# Picking out one of the crystals of space group Pm that contain phosphorus by its minimum optical phonon frequency

Which of 14 crystals of space group Pm that contain phosphorus has a minimum optical phonon frequency of 75.3 cm⁻¹, within 2.0 cm⁻¹? To find out, we calculate the minimum optical phonon frequency with PBEsol in VASP, one candidate at a time. The following table gives, for each candidate, the bulk modulus found in earlier calculations.

```
candidate,bulk modulus (GPa)
Ga4SbAs2P,66.6
In4As3P,57.9
GaIn3SbP3,60.6
Ga6Sb3AsP2,62.0
Al3InP4,81.3
Al7GaP8,86.7
Al8As5P3,77.5
Al3SbAs3P,52.1
Al4As3P,75.7
Ga2Sb2As3P,35.3
Al4PN3,153.5
Al3BAs2P2,88.8
In3SbAsP,53.0
AlGa2In3P6,75.2
```

For crystals of space group Pm that contain phosphorus, earlier results show that the bulk modulus and the minimum optical phonon frequency mostly rise together, so that a higher bulk modulus goes with a higher minimum optical phonon frequency. We used this trend to pick the next candidate.

1. First we calculate In3SbAsP, which gives 28.4 cm⁻¹.
2. Since we are below the target, we look for a higher bulk modulus. For Al3BAs2P2 it is 88.8 GPa, and the result is 76.3 cm⁻¹.

This crystal fulfils the target of 75.3 cm⁻¹. It is the one we were looking for, found after two runs.